At what pressure does LiZnB2 (P-6m2) reach a volume per atom of 10.003 Å³, within 0.030 Å³? I addressed this with a series of PBE calculations in GPAW 26.7.0. Calculations can be carried out only at the following settings: 0, 2, 4 and 6 GPa.

My first run used 0 GPa and gave a value of 10.453 Å³.

The value obtained so far was too high. Since pressure lowers the volume per atom, I chose 2 GPa as the next setting, which gave 10.248 Å³.

From a linear estimate through the last two points, the target should lie at roughly 4.4 GPa. I chose 4 GPa as the nearest available setting, which gave 10.062 Å³.

The last step moved in the right direction but not far enough, so I went on to 6 GPa, which gave 9.894 Å³.

For the adjacent settings 4 GPa and 6 GPa, the results enclose 10.003 Å³ but remain outside the tolerance. I found the closest agreement for 4 GPa, with 10.062 Å³. Linear interpolation between 4 GPa and 6 GPa suggests that the target corresponds to about 4.7 GPa.